Which of these 11 crystals that contain gallium reaches an effective electron mass of 0.27 mₑ, within 0.01 mₑ? We find out by running PBEsol in the unnamed code on one candidate after another. Here is the band gap for each candidate, taken from earlier calculations.

```
candidate      structure  band gap (eV)
Ga3In4AsP6            Cm           0.73
Y2Sc2GaIn2N7        Imm2           1.21
GaP             wurtzite           1.29
ScGaP2O8             P-4           5.03
Y3Ga2InN6           P3m1           0.93
LuGaO3                R3           3.09
YScAlGaN4             Cm           1.23
AlGa2InSb2AsP         Cm           0.37
Sc2AlGaN4             Cm           0.93
GaAg2BS4             I-4           1.55
Al2Ga3BN6           P3m1           2.74
```

Among crystals that contain gallium, a larger band gap mostly goes with a larger effective electron mass, according to earlier results. That helps us pick the next candidate.

First up is ScGaP2O8, with an effective electron mass of 0.71 mₑ. Since the result is above the target, we pick GaAg2BS4, with a smaller band gap of 1.55 eV. Result: 0.19 mₑ. Below the target, so we choose Al2Ga3BN6, whose band gap of 2.74 eV is larger, and obtain 0.27 mₑ. This crystal meets the target, and we stop after three runs.